## Finding the strain along [0001] under uniaxial stress that gives Ga2O3 (R-3c) a desired transverse strain

Here the question is at which strain along [0001] under uniaxial stress the transverse strain of Ga2O3 (R-3c) comes to 0.510 % (within 0.050 %). Calculations with PBEsol in Quantum ESPRESSO provide the answer. Runs are available at -2, -1, +1 and +2 % and at no other settings.

The first run, at -1 %, gives 0.243 %.

The value so far is too low. Since a crystal that is stretched in one direction usually shrinks across it, the next run moved to -2 %, which gave 0.484 %.

This is close enough to 0.510 % to satisfy the tolerance, and the search stops at this point.